Among 13 crystals that contain phosphorus, a crystal with a density of 3.2 g/cm³, within 0.1 g/cm³, was sought. Candidates were calculated one after another using PBE+D3(BJ) in CP2K. Values of mean atomic mass, available in advance for all candidates, are listed here.

```
candidate,structure,mean atomic mass (u)
Bi4PBrO4,C2/m,101.1
Ca8SbAsP2I4,P-1,67.9
AlGaInP3,Imm2,50.7
Ga2PN,P-4m2,46.1
Al3SbP2,Imm2,44.1
Sr2SnSbP2,P4mm,79.6
SiP2,Pa-3,30.0
Ga4AsP3,P-43m,55.8
Ga4Bi2SbP,I-42m,106.2
Ga3SbP4,R3m,56.9
Al4AsP3,Amm2,34.5
Rb4PBr,P-6m2,75.5
Ga2In4As3P3,Cm,76.4
```

For crystals that contain phosphorus, earlier results indicated that density mostly rose with mean atomic mass, with a higher mean atomic mass giving a higher density. Candidates were chosen accordingly.

The first calculation, for Ga2PN, gave 4.9 g/cm³.

The value was too high. The search moved to a lower mean atomic mass with SiP2 (30.0 u), which gave 3.3 g/cm³.

Its result lay close enough to the target of 3.2 g/cm³, so this was the crystal that was looked for.